## Strain along [010] under uniaxial stress needed for a chosen uniaxial stress in AlCuAgPt (Pmmm)

Question: at which strain along [010] under uniaxial stress does the uniaxial stress of AlCuAgPt (Pmmm) reach -0.331 GPa, within 0.100 GPa? We answer this with r2SCAN calculations in VASP 6.6.1. Runs are only possible at -1.6, -0.8, +0.8 and +1.6 %.

The search begins at +1.6 %, with a result of 1.419 GPa.

The search stands at a value that is too high. It is known that more stretching needs more tensile stress. Following that, the next setting is -0.8 %. It gives -0.272 GPa.

The result falls within the tolerance. The search is done, with two runs in total.